Sought is the share of Sn replaced by Si at which YMn6Ge2Sn4 (P6/mmm) has a maximum atomic spin moment of 2.18 μB (within 0.02 μB). Calculations with PBE in CP2K are used for this. Runs may be carried out at 0, 25, 50, 75 and 100 %, and at no other settings.

First, 50 % is tried. This gives 2.34 μB. Too high a value is found, but one run does not show the direction. A second run at 25 % gives 2.40 μB. The search is turned around to 75 %, on the other side. This gives 2.25 μB. About 98 % is obtained as a linear estimate from the last two runs. 100 % is the nearest setting available, and 2.18 μB is found there. The result lies close enough to the target, and no further runs are needed. In total, four runs were made.